### Picking one of the crystals of three elements by its minimum direct gap

We have 12 crystals of three elements to choose from. We want one with a minimum direct gap of 6.374 eV, give or take 0.200 eV. Each candidate is calculated in turn with optB88-vdW in SIESTA. First, the volume per atom of every candidate. Earlier calculations give these values:

```
candidate	volume per atom (Å³)
Al2TeSe (Cm)	29.048
Si2CO6 (C2)	10.150
HfSnS4 (P-3m1)	22.850
CaSO4 (Cmcm)	12.837
B6AsP5 (Cm)	12.480
Ti3N2O3 (Cmcm)	11.632
Mg3HgTe4 (P-43m)	34.958
GeSnS2 (Cmc2_1)	24.292
GeBi2Te4 (R-3m)	34.053
Sr2RuH6 (Fm-3m)	12.143
BPO4 (P3_121)	9.495
LaAlO3 (Imma)	11.194
```

To choose, we use what earlier results show for crystals of three elements. Those with a larger volume per atom mostly have a smaller minimum direct gap.

We begin with BPO4 and get 7.313 eV.

We are above the target. So we look for a larger volume per atom. CaSO4, at 12.837 Å³, gives 6.290 eV.

So the search ends here, after two runs. This is the crystal we wanted.